To pin down the thickness of a film with (110) faces at which Li3ICl2 (I4/mmm) had an electron affinity of 1.62 eV, within 0.01 eV, a series of PBEsol runs was made in VASP. Only a fixed set of settings was available for the simulations: 5.5, 8.2, 11 and 13.7 Å.

At 13.7 Å, the starting point, the result was 1.50 eV. The first run had used the setting at one end of the range, and its value came out too low. That left only settings on one side, so the next run used 8.2 Å, which gave 1.55 eV. The change was in the right direction but too small, so 5.5 Å was tried next and gave 1.62 eV. This result fell within the tolerance, so no further runs were needed. In all, the search took three runs.

Each run mentioned above is listed here in the order in which it was done.

| thickness (Å) | electron affinity (eV) |
|---|---|
| 13.7 | 1.50 |
| 8.2 | 1.55 |
| 5.5 | 1.62 |